**Setting the biaxial strain in the (0001) plane so that B2SbAs (P3m1) has the required density**

Which biaxial strain in the (0001) plane gives B2SbAs (P3m1) a density of 5.73 g/cm³, within 0.01 g/cm³? Runs with PW91 in SIESTA 5.4.2 settle this. The available settings are -2.4, -1.6, -0.8 and 0 %. Runs cannot be performed anywhere else.

The first run, at 0 %, gives 5.48 g/cm³. So far the result is too low, and stretching a crystal usually lowers its density. This points to -0.8 %, where we obtain 5.56 g/cm³. Linearly, the target would lie at about -2.50 %. The closest setting available is -2.4 %. It gives 5.73 g/cm³. That is close enough to the target, so we stop here.